Calculations with PBE, run in VASP, are used to locate the pressure at which the volume per atom of SnPb (I-4m2) comes to 30.2 Å³, with a tolerance of 0.1 Å³. Calculations are available at 0, 1, 2 and 4 GPa and at no other settings.

A first calculation is made at 0 GPa and returns 30.9 Å³. It is known that pressure lowers the volume per atom. Given a value that is too high, the search turns to 2 GPa, where the result is 29.6 Å³. Fitting a straight line to the last two runs gives an estimate of about 1.1 GPa for the target. With 1 GPa as the nearest available setting, the result is 30.2 Å³. With this result inside the tolerance, the search stops here, having taken three runs.